**Target density of states near the Fermi level of In2CoAu (Cmmm): scan over share of Co replaced by Cu**

The question was at which share of Co replaced by Cu the density of states near the Fermi level of In2CoAu (Cmmm) would come to 0.729 states/eV per atom, with a tolerance of 0.020 states/eV per atom. Calculations with LDA in VASP 6.6.1 were used to answer it. Before these calculations, the structures were relaxed with PBE. Calculations were possible only at 0, 33.3, 66.7 and 100 %, so the search was restricted to these settings.

A first run was made at 33.3 %. It gave 0.558 states/eV per atom. Because the value was too low and one run could not tell the direction, the next run was placed at 0 %. It gave 0.738 states/eV per atom.

This was within the tolerance, and the search ended there. Interpolation between the runs placed the exact value of 0.729 states/eV per atom at about 1.7 %.